Using VASP with r2SCAN, a series of runs is made to locate the strain along [0001] under uniaxial stress at which the density of HfB2 (P6/mmm) matches 11.22 g/cm³ to within 0.01 g/cm³. Calculations can be run only at the following settings: -1.6, -0.8, 0, +0.8 and +1.6 %.

Run one is made at 0 % and gives 11.24 g/cm³. The value so far is too high. Since stretching a crystal usually lowers its density, the next setting lies on the side this indicates, and +0.8 % gives 11.18 g/cm³. None of the available settings gives a result within tolerance. The nearest is 0 %, at 11.24 g/cm³. The target, 11.22 g/cm³, lies between the results for the neighbouring settings 0 % and +0.8 %, and a straight line between these reaches it at about +0.27 %.